The question here is at which strain along [001] under uniaxial stress the volume per atom of GaCuSe2 (I-42d) comes to 21.47 Å³, to within 0.01 Å³. Calculations with PBEsol in the unnamed code are used to find it. Keep in mind that runs are possible at -1, -0.5, 0, +0.5 and +1 % and at no other settings.

The first run, at -1 %, gives 21.42 Å³.

The result is too low. Physics helps with the next choice here: stretching a crystal usually gives it more volume. Following this, we move to -0.5 %, which gives 21.44 Å³.

The direction was right, but the target is not yet reached. Going on to 0 %, we obtain 21.47 Å³.

That lies close enough to the target of 21.47 Å³, and the search is complete after three runs.